Controlling the mean nearest-neighbour distance of WMoSe4 (single layer) through the share of Se replaced by S

Calculations with PBE in Quantum ESPRESSO were used to establish the share of Se replaced by S at which WMoSe4 (single layer) attained a mean nearest-neighbour distance of 2.4334 Å, with a tolerance of 0.0060 Å. The grid of settings comprised 0, 25, 50, 75 and 100 % only.

The search began at 50 %, where the value was 2.4551 Å. As the first result lay above the target and its dependence on the setting was not yet known, the next run was made at 25 %. This gave 2.4774 Å. The straight line through the previous two runs crossed the target at about 74 %. At 75 %, the setting nearest to this, the value was 2.4328 Å. The value was within the tolerance, and the search was complete after three runs.